Target: surface energy of GaP (zinc blende) equal to 0.734 J/m² ± 0.005 J/m², varying the thickness of a film with (110) faces. Method: PBE, run in VASP. The set of permitted settings is restricted to 3.9, 7.8, 11.7 and 15.6 Å.

Starting at 11.7 Å, the result is 0.746 J/m².

Since the result lies above the target and one run fixes no direction, a further run is made at 7.8 Å. It yields 0.734 J/m². The deviation from 0.734 J/m² is within the tolerance. The search is complete after two runs.